At which biaxial strain in the (001) plane does the strain normal to the plane of C (diamond) come to 0.5 %, to within 0.1 %? Calculations with LCBOP in LAMMPS are used to find out. Permitted settings for the runs: -1.6, -0.8, +0.8 and +1.6 %.

The search starts at -0.8 %, with a result of 0.2 %. The last value is too low. Because a crystal that is stretched in a plane usually gets thinner across it, the search moves to -1.6 %. The result there is 0.5 %. The deviation from the target is within the tolerance, which ends the search.